We searched for the biaxial strain in its plane at which the minimum optical phonon frequency of BN (single layer) equals 794.67 cm⁻¹ to within 0.40 cm⁻¹. All runs used PET-OMat-S+D3(BJ) as implemented in UPET 0.3.1. Runs can be performed at 0, +0.8, +1.6 and +2.4 %, and at no other setting.

At 0 %, the first calculation gave 786.43 cm⁻¹.

Starting at the limit of the range, the first run gave too low a value. The remaining settings all lie on one side of it. Of these, +1.6 % comes next. Its run gives 793.01 cm⁻¹.

The direction was right, but the step too small. We therefore continued to +2.4 % and obtained 794.66 cm⁻¹.

This meets the tolerance. In total, the search required three runs.